The question is at which biaxial strain in the (001) plane the density of CeO2 (fluorite) comes to 7.115 g/cm³, within 0.010 g/cm³. It was answered by calculations with PBEsol using CP2K 2026.2. Only the values 0, +0.75, +1.5 and +2.25 % can be sampled in the calculations.

At 0 %, the first calculation yielded 7.190 g/cm³.

The result up to this point was too high. This, together with the fact that stretching a crystal usually lowers its density, led to +0.75 % being calculated next, and 7.116 g/cm³ was obtained. The target of 7.115 g/cm³ was thus met within the tolerance, and no further runs were made.